Selecting a crystal by maximum zone-centre phonon frequency without LO shift from among crystals that contain tungsten

The aim is to find, among 16 crystals that contain tungsten, one with a maximum zone-centre phonon frequency without LO shift of 333.8 cm⁻¹ within 10.0 cm⁻¹. Candidates are calculated one by one using optB88-vdW in CP2K. The bulk modulus of each candidate is known from earlier calculations and is listed below.

```
candidate,structure,bulk modulus (GPa)
WO3,P4/nmm,168
ZrWTe2S2,P-6m2,42
WMo,CsCl type,283
W2MoSi6,C222,198
ReWSe2S2,P-6m2,49
WMo3S8,Imm2,58
NbWSe2S2,P3m1,53
WSnSe2S2,P3m1,40
WMoSe4,P-6m2,47
WMoTe4,P-6m2,37
WMoTe2Se2,P-6m2,42
WTe2,R3m,37
NbWTe2Se2,P3m1,40
HfWCN,P4/mmm,300
La2WS6,R-3,61
WSe2,P6_3/mmc,47
```

Earlier results for crystals that contain tungsten show that those with a higher bulk modulus mostly have a higher maximum zone-centre phonon frequency without LO shift, and this guides the choice of the next candidate. The first candidate is WMo3S8, with a calculated maximum zone-centre phonon frequency without LO shift of 451.1 cm⁻¹. Too high. The next choice is WMoTe4, whose bulk modulus of 37 GPa is lower, and it yields 272.3 cm⁻¹. Too low. The next choice is NbWSe2S2, whose bulk modulus of 53 GPa is higher, and it yields 389.7 cm⁻¹. Since the value is too high, WSnSe2S2 is tried next because of its lower bulk modulus of 40 GPa. Its result is 331.5 cm⁻¹. This crystal meets the target of 333.8 cm⁻¹, which concludes the search after four runs.